The task is to find the biaxial strain in the (001) plane at which HfTiSiGe (P2_1/m) has a volume per atom of 16.58 Å³, within 0.02 Å³. The runs use PBEsol in VASP. At settings other than 0, +0.8, +1.6 and +2.4 %, no runs are possible.

The first run, at 0 %, gives 16.17 Å³. Next step: +0.8 %, chosen because the value is too low and stretching a crystal usually gives it more volume. This run gives 16.31 Å³. The straight line through the last two points meets the target near +2.34 %. Next, then, is +2.4 %, with 16.59 Å³. Since this lies within the tolerance of the target value, no further runs are needed.